## Finding the right biaxial strain in the (001) plane for a chosen strain normal to the plane in Ni5Pd3 (I4/mmm)

We look for the biaxial strain in the (001) plane that gives Ni5Pd3 (I4/mmm) a strain normal to the plane of 1.35 %, within 0.10 %. Each run is a PBE calculation in Quantum ESPRESSO. Runs were possible at a fixed set of settings only. These were -1, -0.5, +0.5 and +1 %.

We start at +1 %. The result is -1.17 %. The search tries +0.5 % next and gets -0.59 %. The reason for this choice is simple. The value was too low, and a crystal that is stretched in a plane usually gets thinner across it. A linear estimate puts the target at roughly -1.17 %. We try -1 %, the nearest setting, and get 1.29 %. That meets the target of 1.35 %, so the search is over.